Determining the strain along [001] under uniaxial stress that yields a target density of states near the Fermi level in V7Ru (I4/mmm)

This section seeks the strain along [001] under uniaxial stress for which V7Ru (I4/mmm) attains a density of states near the Fermi level of 1.10 states/eV per atom, allowing a deviation of 0.01 states/eV per atom. The density of states near the Fermi level is calculated with r2SCAN using VASP 6.6.1. Runs were possible at -4.5, -3, -1.5 and 0 % only, and the discussion below is confined to these settings.

The search begins at -3 %, where the result is 1.01 states/eV per atom. As the value falls short of the target and the direction of change is not yet known, a second run is carried out at -4.5 %. It gives 0.96 states/eV per atom. Drawing a straight line through the two most recent results, the target would be met at approximately -0.3 %. The calculation is therefore made at 0 %, the nearest available setting, and gives 1.09 states/eV per atom. This is sufficiently close to the target value of 1.10 states/eV per atom, and the search ends here.

The runs described above are collected in the table below, in the order in which they were carried out.

```
strain (%)  DOS within 0.2 eV of the Fermi level (states/eV per atom)
-3                                                               1.01
-4.5                                                             0.96
0                                                                1.09
```